Among crystals that contain zinc, one with the right bulk modulus

Among 11 crystals that contain zinc, we look for one whose bulk modulus is 85.98 GPa, give or take 3.00 GPa, using PBEsol in VASP to calculate one candidate after another. Earlier calculations supply one number per candidate, the formation energy:

```
candidate	formation energy (eV/atom)
ZnBeS2 (P-4m2)	-0.9280
Zn2HgTe2Se (Imm2)	-0.3474
ZnF2 (rutile)	-2.3001
ZnCd3Te2S2 (Cmm2)	-0.4762
ZnAlPd4 (Pmn2_1)	-0.6513
Zn2TeS (R3m)	-0.5301
Na2Zn2SeC (P4mm)	-0.0013
MgZn2Te2Se (I-4m2)	-0.5882
MgZn3Se2S2 (Cmm2)	-0.8634
Na2ZnGe (F-43m)	-0.0144
Zn3HgSeS3 (R3m)	-0.6063
```

The search is guided by earlier results for crystals that contain zinc, in which a higher formation energy usually came with a lower bulk modulus.

1. The first candidate is MgZn3Se2S2, with a bulk modulus of 66.24 GPa.
2. That is too low, so the next candidate should have a lower formation energy: ZnBeS2, at -0.9280 eV/atom. It gives 87.89 GPa.

That is close enough to the target to end the search, after two runs, with this crystal.